## Search over isotropic strain for the energy above the undeformed crystal of TiPt3 (Cu3Au type)

Calculations with PBE in the unnamed plane-wave code were used to find the isotropic strain at which the energy above the undeformed crystal of TiPt3 (Cu3Au type) came to 13 meV/atom, to within 4 meV/atom. Runs were available for +0.6, +1.2, +1.8, +2.4 and +3 %, and only for these.

A first run was made at +1.8 %. It gave 31 meV/atom. +1.2 % was run next and gave 14 meV/atom. It lay on the side indicated by physics, since the energy rises as the crystal is deformed further and the value so far had been too high. With this the target of 13 meV/atom was met within the tolerance, and the search stopped.